Which of the 12 crystals that contain titanium reaches a maximum zone-centre phonon frequency without LO shift of 218.28 cm⁻¹, within 20.00 cm⁻¹? To answer this, MACE-MPA-0 calculations in MACE 0.3.16 are run for one candidate at a time.

The table below lists the volume per atom for each candidate, taken from earlier calculations.

| candidate | volume per atom (Å³) |
|---|---|
| TiCoGe2 (P4/mmm) | 13.891 |
| Ti4VCN4 (Immm) | 9.431 |
| HfTiNbN3 (I4mm) | 10.887 |
| TiPtRu2Si4 (Pm) | 14.482 |
| HfTiV2O8 (P2) | 12.328 |
| Zr2TiNbSi8 (Pmm2) | 15.681 |
| TiNb3Ru8 (P-4m2) | 15.502 |
| Nd2TiZnO6 (P4/mmm) | 12.220 |
| LaTiAl2O6 (R32) | 10.418 |
| Hf2TiC2N (I4mm) | 11.544 |
| TiCuPt (half-Heusler) | 16.319 |
| TiNb2N3 (P-3m1) | 10.449 |

The choice draws on earlier results for crystals that contain titanium: those with a larger volume per atom mostly show a lower maximum zone-centre phonon frequency without LO shift.

A first calculation, for TiNb3Ru8, yields a maximum zone-centre phonon frequency without LO shift of 288.38 cm⁻¹. This is too high, so a crystal with a larger volume per atom is next: TiCuPt, with 16.319 Å³. It gives 223.89 cm⁻¹. Thus the crystal being looked for is found after two runs.